**Screening crystals that contain silver for a target shear modulus**

Task: among 10 crystals that contain silver, find one with a shear modulus of 25.6 GPa ± 1.0 GPa. Each candidate is calculated separately with PET-MAD-S 1.6 in UPET 0.3.1.

The volume per atom of each candidate is known from earlier calculations:

```
candidate            volume per atom (Å³)
Ba2Ag2BiSb (P-3m1)                   32.5
NaAg3I4 (P-43m)                      37.4
Zn2AlAgSe4 (I-42m)                   23.6
AlCd2AgS4 (Pmn2_1)                   23.3
Mg4Ga2Ag2Se3S5 (P1)                  23.4
Li4AgBr5 (I4/mmm)                    21.6
ZnAgPt2 (P4/mmm)                     15.2
BeAg2SnS4 (I-42m)                    21.2
YAgGe (P-62m)                        20.7
Ca3Ag3As2P (P-62m)                   20.9
```

Among crystals that contain silver, a larger volume per atom has mostly gone with a lower shear modulus in earlier results, and the search uses this. First run: NaAg3I4, giving 3.4 GPa. The value falls short of the target, so the next candidate has a smaller volume per atom. Ba2Ag2BiSb, at 32.5 Å³, gives 26.3 GPa. The crystal fits the target 25.6 GPa. The search is finished.